This search addresses the biaxial strain in the (100) plane at which Cu3SbS4 (I-42m) attains a mean nearest-neighbour distance of 2.323 Å (tolerance 0.002 Å), using VASP at the r2SCAN level. Runs could be performed at -3, -1.5, 0, +1.5 and +3 % only.

An initial run at 0 % yields 2.307 Å. +1.5 % was tried next, because the value so far was too low and stretching a crystal usually moves its atoms apart. It gave 2.315 Å. From a straight line through the two most recent results, the target is expected at about +3.0 %. At +3 %, the nearest available setting, 2.323 Å is obtained. The tolerance is therefore satisfied, and the search was completed after three runs.